For Sc2GaN3 (C2/m), we look for the strain along [100] under uniaxial stress that gives a volume per atom of 10.545 Å³, to within 0.009 Å³. Each run is a PET-MAD-S 1.6 calculation in UPET 0.3.1. Only the settings -3, -2, -1 and 0 % are open to calculation, and no values in between can be tried.

The search opens with a run at −2 %, which gives 10.596 Å³.

So far the value is too high. Physics gives a clear hint here: stretching a crystal usually gives it more volume. Following that hint, we move to −3 % and obtain 10.540 Å³. This result lies within the tolerance, which completes the search.